We search 12 films with (001) faces that contain germanium for one with a density of states near the Fermi level of 0.53 states/eV per atom to within 0.02 states/eV per atom. Candidates are calculated one after another using PBE in Quantum ESPRESSO.

The mean nearest-neighbour distance of each candidate is known from earlier calculations and is listed in the following table.

\begin{tabular}{lrrr}
\hline
candidate & crystal structure & film & mean nearest-neighbour distance (Å) \\
\hline
NiPdGe(001) & P4/nmm & 12.6 Å & 2.4510 \\
RhGe(001) & – & 10 Å, Ge at the surface & 2.4660 \\
Ni2Ge(001) & Pnma & 14.6 Å & 2.3919 \\
Ta3Si4Ge2(001) & C2 & 13.3 Å & 2.6023 \\
HfVGe(001) & – & 7 Å, Ge at the surface & 2.6487 \\
Ge3Te2O4(001) & – & 9 Å, Te at the surface & 2.1324 \\
Ni2SiGe(001) & P2\_1/m & 17.3 Å & 2.3133 \\
Ge3S2O4(001) & – & 9 Å, S at the surface & 1.9169 \\
TiGe2(001) & Fddd & 6.6 Å & 2.6506 \\
Ta2NbGe6(001) & C222 & 13.6 Å & 2.6207 \\
PtGe(001) & Pnma & 9.3 Å & 2.5082 \\
PdGe(001) & Pnma & 6.3 Å & 2.5124 \\
\hline
\end{tabular}

The choice of the next candidate follows a tendency seen in earlier results for films with (001) faces that contain germanium, where a larger mean nearest-neighbour distance mostly goes with a higher density of states near the Fermi level. For Ge3Te2O4(001), the first candidate, the density of states near the Fermi level comes out as 0.38 states/eV per atom. The value falls short of the target, so we turn to a larger mean nearest-neighbour distance and calculate Ni2SiGe(001) (2.3133 Å), which yields 0.37 states/eV per atom. Contrary to the rule of thumb, Ni2SiGe(001) takes the result further from the target. The mean nearest-neighbour distance evidently does not decide alone, and we continue. Since the result is too low, the next candidate should have a larger mean nearest-neighbour distance. We choose NiPdGe(001), with 2.4510 Å, and obtain 0.19 states/eV per atom. The calculation for NiPdGe(001) does not follow the rule of thumb, since the result moves away from the target. Other factors besides the mean nearest-neighbour distance matter, so we continue. With the result below the target, we continue with TiGe2(001), whose mean nearest-neighbour distance is larger at 2.6506 Å. It gives 1.05 states/eV per atom. A straight line through the last two results puts the target at a mean nearest-neighbour distance of about 2.5299 Å. Of the crystals left, PdGe(001) comes nearest, with 2.5124 Å, and gives 0.52 states/eV per atom. No further crystals need to be examined, since this one meets the target within the tolerance.